Picking one of the crystals of space group P3m1 by its mean nearest-neighbour distance

Out of 11 crystals of space group P3m1, we wanted the one whose mean nearest-neighbour distance is 2.29 Å, give or take 0.03 Å. Each candidate was calculated in turn with rSCAN, using GPAW. Before starting, we already had the mean atomic mass for all candidates, given in the following table.

```
candidate,mean atomic mass (u)
MgCdS2,50
MgSnPbTe3,122
Ga2CS,46
Al2CS,25
ScAl2GaN4,28
In2AsP,84
ZnHgS2,83
ScAlN2,25
Zn3TeSeS,72
In2CS,68
Ni2SeS,57
```

A helpful pattern from earlier work on crystals of space group P3m1 is that those with a higher mean atomic mass mostly have a larger mean nearest-neighbour distance. We can use that to decide which candidate to try. The first candidate is ScAl2GaN4, and its mean nearest-neighbour distance comes out at 1.92 Å. Since the value falls short, the next candidate is Ni2SeS, whose mean atomic mass of 57 u is higher. The result is 2.19 Å. From a linear estimate based on the last two results, a mean atomic mass of about 68 u is needed. Among the remaining crystals In2CS, at 68 u, is nearest to that. It gives 2.27 Å. That is close enough to 2.29 Å, so the search stops with this crystal.